Search among crystals that contain oxygen for a target band gap

This entry searches 16 crystals that contain oxygen for one with a band gap of 5.953 eV, within 0.200 eV. Candidates are calculated one by one with r2SCAN in GPAW 26.7.0. Before these calculations, all structures had been relaxed with PBEsol.

The table lists the mean atomic mass of all candidates, known beforehand.

```
candidate          mean atomic mass (u)
TaAgO3 (R-3c)                      67.4
Mn3O4 (Fdd2)                       32.7
LiTaO3 (R3c)                       47.2
Na3Cr3GeO8 (P2/m)                  28.4
LiNbO3 (R3c)                       29.6
WBi2O6 (Aea2)                      77.5
PtO2 (rutile)                      75.7
Li2SiO3 (Cmc2_1)                   15.0
ZnGa4CdO8 (F-43m)                  41.8
SnTeO4 (Cmmm)                      51.7
CdHBrO (P6_3mc)                    52.3
MgGaInO4 (Imma)                    39.0
Ti2SO (Imm2)                       35.9
Sr2HfTiO6 (Amm2)                   49.8
TiGeO4 (P6_3mc)                    30.7
LaAlO3 (P-6m2)                     42.8
```

For crystals that contain oxygen, earlier results indicate that the band gap is mostly smaller where the mean atomic mass is higher. The search uses this to decide which candidate to try.

Sr2HfTiO6 is calculated first. It gives 3.144 eV. That is too low. So the next candidate has a lower mean atomic mass: Li2SiO3, with 15.0 u. It gives 6.019 eV. This is the one that was looked for, with the target of 5.953 eV met.